Searching films with (001) faces for a chosen surface energy

Here we have 12 films with (001) faces. We want one whose surface energy is 1.256 J/m², give or take 0.100 J/m². The runs use PBEsol in GPAW 26.7.0, one candidate at a time.

The mean nearest-neighbour distance of every candidate is known from earlier calculations. Here they are.

| candidate | crystal structure | film | mean nearest-neighbour distance (Å) |
|---|---|---|---|
| YP(001) | rock salt | 11.2 Å | 2.7631 |
| MnP(001) | Pnma | 5.8 Å | 2.2596 |
| Co(001) | fcc | 6.9 Å | 2.4115 |
| Al2SiO5(001) | Cmcm | 9.1 Å | 1.7351 |
| ScSe(001) | rock salt | 10.8 Å | 2.6819 |
| Au(001) | fcc | 10.4 Å | 2.8849 |
| FeNi(001) | Pmma | 8.6 Å | 2.4318 |
| CdO(001) | rock salt | 11.8 Å | 2.3371 |
| CsI(001) | rock salt | 3.8 Å | 3.8223 |
| Na3AsS4(001) | I-43m | 7.0 Å | 2.4240 |
| TiO2(001) | rutile | 4.4 Å | 1.8674 |
| IrO2(001) | rutile | 7.9 Å | 1.9140 |

Earlier results for films with (001) faces show a pattern. Those with a larger mean nearest-neighbour distance mostly have a lower surface energy. We use this to choose the next candidate.

First we calculate Co(001). Its surface energy is 2.969 J/m². This lies above the target. So we move to a larger mean nearest-neighbour distance. Au(001) has 2.8849 Å and gives 1.178 J/m². This crystal meets the target of 1.256 J/m². The search ends after two runs.